Search over strain along [110] under uniaxial stress for a given static permittivity of SiO2 (rutile)

Using the unnamed code with PBE, a series of runs is made to locate the strain along [110] under uniaxial stress at which the static permittivity of SiO2 (rutile) matches 13.99 to within 0.10. Calculations can be run only at the following settings: -1.2, 0, +1.2 and +2.4 %.

At 0 %, the starting point, the result is 11.85.

Too low so far. A second run, needed to establish the direction, is made at +2.4 % and returns 13.99. This falls within tolerance, so the search is complete after two runs.